The question here is at which strain along [100] under uniaxial stress the density of CoNi2Cu3Sn2 (Pm) reaches 9.759 g/cm³, within 0.009 g/cm³. We answer it with PBEsol calculations in VASP. Only the settings -3, -1.5, 0, +1.5 and +3 % were available for the runs.

A first calculation at 0 % gives a value of 9.675 g/cm³. With the value too low, the choice of the next setting follows from the fact that stretching a crystal usually lowers its density. Accordingly, -1.5 % is tried next, and it yields 9.717 g/cm³. A straight line through the last two runs reaches the target at about -3.0 %. The nearest available setting is -3 %, which gives 9.754 g/cm³. Since this matches the target of 9.759 g/cm³ within the tolerance, no further runs are needed.